**Finding a target volume per atom among crystals that contain lanthanum**

The task is to find, among 13 crystals that contain lanthanum, one with a volume per atom of 15.517 Å³, within 0.600 Å³. Candidates are calculated one by one with WC in SIESTA 5.4.2.

The mean atomic mass of each candidate is already known:

| candidate | structure | mean atomic mass (u) |
|---|---|---|
| LaPd3 | Cu3Au type | 114.54 |
| KLaHfTiO6 | F-43m | 50.04 |
| LaZn2GaAs | P4/nmm | 82.86 |
| LaZn2AlAs | P4/nmm | 74.31 |
| CsLaCl4 | R-3m | 68.94 |
| NaLaO2 | R-3m | 48.47 |
| La2ScAlO6 | C2/m | 44.58 |
| La5AlO9 | R3 | 57.70 |
| LaAg | CsCl type | 123.39 |
| LaCo3Si2 | P6/mmm | 61.98 |
| CsLaSn2S6 | P4/mmm | 70.16 |
| LaTaO4 | P2/c | 63.98 |
| LaYN2 | P4/mmm | 63.96 |

Earlier results for crystals that contain lanthanum show a trend. Those with a higher mean atomic mass mostly have a larger volume per atom. This guides the choice.

1. For LaZn2GaAs, the first candidate, the calculation gives 19.624 Å³.
2. Since the result is too high, the next candidate has a lower mean atomic mass. This is CsLaCl4, with 68.94 u. Its result: 32.571 Å³.
3. CsLaCl4 breaks the rule of thumb. Its result lies further from the target. Other factors besides the mean atomic mass matter. The search continues. Since the result is too high, the next candidate has a lower mean atomic mass. This is NaLaO2, with 48.47 u. Its result: 15.972 Å³.

This crystal matches the target 15.517 Å³. The search stops after three runs.